I want to know at which share of Pb replaced by Sn the volume per atom of CsPbBr3 (cubic perovskite) reaches 39.4 Å³, within 0.1 Å³. I answer this with PBEsol calculations in GPAW. The available runs cover 0, 25, 50, 75 and 100 % and nothing in between.

Starting at 25 %, I obtain 39.9 Å³. The result lies above the target. I do not yet know which way to go, so I try 50 %, which gives 39.4 Å³. This result meets the target within the tolerance, and two runs were enough.